## How I found the biaxial strain in the (001) plane for a chosen density in Ba2LuCu3O6 (P4/mmm)

To find the biaxial strain in the (001) plane that brings the density of Ba2LuCu3O6 (P4/mmm) to 7.14 g/cm³ (within 0.01 g/cm³), I ran a series of r2SCAN calculations in the unnamed plane-wave code. Runs are only possible at -2.4, -1.6, -0.8 and 0 %, so I'll stick to those.

At -2.4 % the first calculation gives 7.20 g/cm³. The current value is too high. I went to -0.8 % because stretching a crystal usually lowers its density, and that run returned 7.08 g/cm³.

A straight line through the last two runs reaches the target at about -1.60 %. The nearest setting I can use is -1.6 %, which gives 7.14 g/cm³. With 7.14 g/cm³ at -1.6 %, the target of 7.14 g/cm³ is met after three runs.